# Pressure required for a target density in Y2O3 (Ia-3)

This search finds the pressure for which Y2O3 (Ia-3) reaches a density of 5.32 g/cm³, with a tolerance of 0.02 g/cm³. Runs use PBEsol in VASP 6.6.1. Calculations can be set up at 0, 4, 8 and 12 GPa and at no other settings.

The search begins at 0 GPa, with a result of 5.12 g/cm³. The value is too low. Since pressure raises the density, the next run uses 8 GPa, which gives 5.37 g/cm³. The target lies between the results at 0 GPa and 8 GPa. The next run, at 4 GPa, gives 5.25 g/cm³. Look at 4 GPa and 8 GPa. No other setting lies between them. The target of 5.32 g/cm³ falls between their results. But both results miss the tolerance. So the search ends with 8 GPa as the closest, at 5.37 g/cm³. Drawing a straight line between the two results gives about 6.3 GPa.